Among 8 crystals of space group P4/mmm, a crystal with a degree of spin polarisation near the Fermi level of 16 % within 3 % is sought. The degree of spin polarisation near the Fermi level is obtained for one candidate after another from optB88-vdW calculations in SIESTA. The crystal structures used here had previously been relaxed with PBE. Each candidate is listed below together with its known mean atomic mass.

<table>
<tr><th>candidate</th><th>mean atomic mass (u)</th></tr>
<tr><td>La2TiFeO6</td><td>47.75</td></tr>
<tr><td>Al2CoRh</td><td>53.95</td></tr>
<tr><td>CrMoC2</td><td>42.99</td></tr>
<tr><td>LiScMn2O4</td><td>28.22</td></tr>
<tr><td>LaTiAl2O6</td><td>33.67</td></tr>
<tr><td>Co2RhRu</td><td>80.46</td></tr>
<tr><td>KTi2FeO6</td><td>28.67</td></tr>
<tr><td>LiScFe2O4</td><td>28.45</td></tr>
</table>

Previous results for crystals of space group P4/mmm suggest that a higher mean atomic mass is mostly accompanied by a lower degree of spin polarisation near the Fermi level. The next candidate is chosen on this basis. The search begins with LiScMn2O4. Its degree of spin polarisation near the Fermi level is calculated as 61 %. To lower the result, the next crystal has a higher mean atomic mass: La2TiFeO6, at 47.75 u. Its calculation gives 42 %. Using a linear estimate from the last two results, the target corresponds to a mean atomic mass of about 74.48 u. Co2RhRu is closest with 80.46 u, and its calculation yields 19 %. This crystal meets the target of 16 % within the tolerance and is the one sought.